## Screening crystals that contain indium for a wanted maximum atomic spin moment

This search covers 15 crystals that contain indium and looks for a maximum atomic spin moment of 0.680 μB within 0.090 μB, using r2SCAN as implemented in the unnamed plane-wave code for one candidate after another. The crystal structures were relaxed beforehand with PBEsol, not with the method used for these values. Before starting, it helps to have the density of states near the Fermi level of each candidate at hand. These values come from earlier calculations:

| candidate | structure | DOS within 0.2 eV of the Fermi level (states/eV per atom) |
|---|---|---|
| Mn3In2Re3C2 | P4mm | 0.71 |
| In2Co3Pd3Bi2 | Pmm2 | 0.56 |
| In2Co3Te2 | R-3m | 0.42 |
| In2Co3Cu3Bi2 | Pmm2 | 0.42 |
| VIn2CS | P-6m2 | 0.45 |
| In2Co3O2 | R-3m | 0.60 |
| GaInCuO4 | R3m | 0.15 |
| In2CuSnO6 | P-6m2 | 0.11 |
| In2CoCu | P4/mmm | 0.34 |
| In2Co3Ag3Bi2 | Pmm2 | 0.42 |
| In2Co2Au | P3m1 | 0.62 |
| In2Co3Ni3C2 | P-4m2 | 0.65 |
| In2Co3Pd3Sn2 | Pmm2 | 0.56 |
| InCo2Cu | Cm | 0.64 |
| GdInPt4 | F-43m | 0.51 |

For crystals that contain indium, earlier results show a maximum atomic spin moment that is mostly larger where the density of states near the Fermi level is higher. We let this guide which candidate to try.

The first candidate is In2Co3Ag3Bi2. Its maximum atomic spin moment comes out as 1.590 μB. Too high. The next candidate is In2CoCu, with a lower density of states near the Fermi level of 0.34 states/eV per atom, and it gives 0.947 μB. The result is above the target. We move to a lower density of states near the Fermi level and pick GaInCuO4 (0.15 states/eV per atom), which gives 0.687 μB. The result lies within the tolerance, so this crystal is the one we wanted.